The aim was to find the strain along [110] under uniaxial stress for which the Drude plasma energy of ScS (rock salt) equals 6.71 eV within 0.01 eV. All runs used PBEsol in the unnamed plane-wave code. Calculations are available only at the following settings: 0, +0.75, +1.5 and +2.25 %.

At +0.75 %, the calculation gives 6.75 eV. This is too high, and since the direction of change is not yet known, a second run was made at 0 %. It gives 6.80 eV. From a linear estimate based on the last two runs, the target should be reached near +1.35 %. The run at +1.5 %, the nearest available setting, gives 6.71 eV. The tolerance is thus satisfied, and the search terminates after three runs.